# Setting the volume per atom of NbN (NiAs type) by means of strain along [0001] under uniaxial stress

Runs with MACE-MPA-0 in MACE are used to find the strain along [0001] under uniaxial stress at which NbN (NiAs type) reaches a volume per atom of 10.909 Å³. A deviation of up to 0.005 Å³ is accepted. Calculations are available only at 0, +1, +2 and +3 %.

The starting point is 0 %. There the value is 10.871 Å³. A result that is too low calls for a change of setting. The change is chosen because stretching a crystal usually gives it more volume. +2 % is taken next. It yields 10.942 Å³.

By a straight line through the last two results, the target lies at about +1.1 %. Of the available settings, +1 % is nearest. It yields 10.906 Å³. The tolerance is met. The search took three runs in total.